Reaching a target minimum direct gap in SiO2 (P3_221) through the thickness of a film with (0001) faces

The task is to find the thickness of a film with (0001) faces that gives SiO2 (P3_221) a minimum direct gap of 4.36 eV within 0.01 eV. Each run is an rSCAN calculation in VASP. Before these calculations, the structures had been relaxed with PBEsol. The set of possible settings is fixed: 5.5, 7.3, 9.1 and 10.9 Å.

At 9.1 Å, the first calculation gives 4.33 eV. That is too low, and one run does not show which way to go, so the second run is at 5.5 Å. It gives 4.19 eV. This step took the value away from the target, so the next setting is 10.9 Å, in the other direction. It gives 4.36 eV. That meets the target within the tolerance, and the search ends there.